The aim is to find which of 10 crystals that contain oxygen has a band gap of 6.338 eV within 0.200 eV. Calculations with r2SCAN in GPAW 26.7.0 treat the candidates one after the other.

For each candidate, the mean nearest-neighbour distance is known from earlier calculations, as the following table shows.

\begin{tabular}{lrr}
\hline
candidate & structure & mean nearest-neighbour distance (Å) \\
\hline
LaTaO4 & Cmmm & 2.052 \\
ZnO & CsCl type & 2.295 \\
TiGeO4 & Cmmm & 1.909 \\
ZrO2 & fluorite & 2.200 \\
LiBO2 & P2\_1/c & 1.498 \\
LaScTa2O8 & I-4 & 1.958 \\
La2SnPbO6 & P4/mmm & 2.250 \\
Ba2TaFeO6 & P4/mmm & 2.150 \\
SrZrAl2O6 & I-42m & 1.982 \\
Rb2CO3 & P6\_3/mcm & 1.835 \\
\hline
\end{tabular}

The choice of candidates follows a trend seen in earlier results for crystals that contain oxygen. In these, a larger mean nearest-neighbour distance usually comes with a smaller band gap.

1. The search begins with ZnO, which yields 0.000 eV.
2. To bring the value up, we move to LiBO2, which has a smaller mean nearest-neighbour distance (1.498 Å). Its result is 6.254 eV.

This makes it the crystal sought, and the search stops here.